Selecting among point defects in crystals that contain aluminium by their maximum gaps near the Fermi level

Among 11 point defects in crystals that contain aluminium, I look for a maximum gap near the Fermi level of 1.79 eV within 0.20 eV. Each candidate is calculated in turn with PBEsol in Quantum ESPRESSO. The table gives the distance to the site's neighbours of every candidate, as obtained in earlier calculations.

```
candidate    crystal structure                                                             defect  mean distance to neighbours (Å)
ZnAlAsSe                   R3m                                         Sb-doped, cell of 28 atoms                            2.567
Al5GaN6                   P3m1                                                             20% Si                            1.853
GaAlN2                   P-4m2                                          O-doped, cell of 32 atoms                            1.992
AlGa2N3                  I-4m2                                         Sn-doped, cell of 30 atoms                            2.097
AlF3                      R-3c                                         Ga-doped, cell of 32 atoms                            1.880
Al3Ga3As4P2               P3m1                                         Sn-doped, cell of 36 atoms                            2.592
AlP                       Imm2  Si-doped, −1% biaxial strain in the (110) plane, cell of 32 atoms                            2.404
Sc5AlN6                   P2/m                                         Cd-doped, cell of 24 atoms                            2.358
Rb2KAlF6                 Fm-3m                                         Na-doped, cell of 40 atoms                            2.420
GaAl3N4                  Pm-3m                                          O-doped, cell of 32 atoms                            2.121
KAlTe2                  I4/mcm  Ge-doped, −2% biaxial strain in the (001) plane, cell of 32 atoms                            2.745
```

In earlier results for point defects in crystals that contain aluminium, candidates with a larger distance to the site's neighbours mostly showed a smaller maximum gap near the Fermi level. I choose the next candidate accordingly.

A first calculation for Cd-doped Sc5AlN6 yields 0.53 eV. With the result below the target, I move to O-doped GaAl3N4, whose distance to the site's neighbours of 2.121 Å is smaller. The calculation gives 1.67 eV. This crystal is the one sought, as its value is close enough to 1.79 eV to meet the tolerance.